Calculations with r2SCAN in VASP were run on 14 crystals of space group P4/mmm, one at a time, to find one whose formation energy reached -2.19 eV/atom within 0.10 eV/atom. For each candidate the mean nearest-neighbour distance had been calculated before. The table gives these values.

```
candidate	mean nearest-neighbour distance (Å)
W3MoO12	1.90
ZrHfB2	2.43
LuMgNO	2.23
Ta2PtW	2.79
ScAlBi2O6	2.06
Y3InP2N2	2.62
HfVO4	2.10
TaNbP2	2.52
ZrNb2N3	2.21
KYZr2O6	2.20
LaYSc2O6	2.17
Fe2CoNi4Pd	2.50
Ba4CaSn5O15	2.22
Cd2TeS	2.89
```

Guide for the choice: in earlier results for crystals of space group P4/mmm, those with a larger mean nearest-neighbour distance mostly also had a higher formation energy. The search began with ZrHfB2. Result: -0.45 eV/atom. The last result was above the target. Next was ScAlBi2O6, chosen for its smaller mean nearest-neighbour distance of 2.06 Å, and it gave -2.21 eV/atom. The value fell within the tolerance, so the search ended with this crystal.